We are looking for a crystal among 10 crystals of space group I4mm that contain nitrogen whose density of states near the Fermi level is 0.514 states/eV per atom, to within 0.007 states/eV per atom. Each candidate is calculated with PBE in the unnamed plane-wave code, one after the other. Below are the values of volume per atom for all candidates, as obtained in earlier calculations.

```
candidate   volume per atom (Å³)
ZrTiCrN3                  10.428
HfTa2Nb2N5                11.041
GaInBN3                   10.478
ZrTi3CrN5                 10.081
ZrHfCrN3                  11.240
ZrTi3NbN5                 10.416
GaInSbN3                  13.607
ZrNbCrN3                  10.856
ZrTi3TaN5                 10.412
ZrTi3VN5                  10.049
```

For crystals of space group I4mm that contain nitrogen, previous results suggest that the volume per atom and the density of states near the Fermi level tend to move in opposite directions: a larger volume per atom mostly means a lower density of states near the Fermi level. The search makes use of this.

For the first candidate, ZrTi3TaN5, the result is 0.404 states/eV per atom. That is too low, so the next candidate should have a smaller volume per atom. We chose ZrTi3VN5, whose volume per atom is 10.049 Å³, and it gives 0.519 states/eV per atom. This crystal is the one we were looking for, so the search stops here.